For MgCu2SiSe2S2 (Fmm2), we want to find the strain along [010] under uniaxial stress at which the minimum direct gap comes to 2.431 eV, within 0.006 eV. We answer this with calculations using RS-DDH in VASP 6.6.1. The atomic positions and cell shapes come from an earlier relaxation with r2SCAN. We cannot choose any setting we like here. The only ones we can run are 0, +1, +2 and +3 %.

To start, we run the calculation at +3 %. It gives 2.328 eV. With +2 %, the next run gives 2.402 eV. We chose this setting because the first run, made at one end of the range, gave a value that was too low, which leaves only the settings on one side.

We moved in the right direction, but not far enough. So we go on to +1 % and get 2.428 eV. We have reached 2.431 eV within the tolerance, and the search ends here.